For Hf8C5 (R-3m), we are looking for the share of Hf replaced by Ti that gives a density of states near the Fermi level of 0.477 states/eV per atom within 0.005 states/eV per atom. Each run is an r2SCAN calculation in GPAW. Runs are only possible at 0, 12.5, 50, 75 and 100 %.

The first run, at 0 %, gives 0.378 states/eV per atom. A value that is too low from the very end of the range narrows things down to one side. Our next run therefore used 12.5 %, and it returned 0.392 states/eV per atom. A straight line through the last two runs reaches the target at about 88 %. The nearest setting we can use is 100 %, which gives 0.475 states/eV per atom. With that inside the tolerance, we can stop. The search used three runs altogether.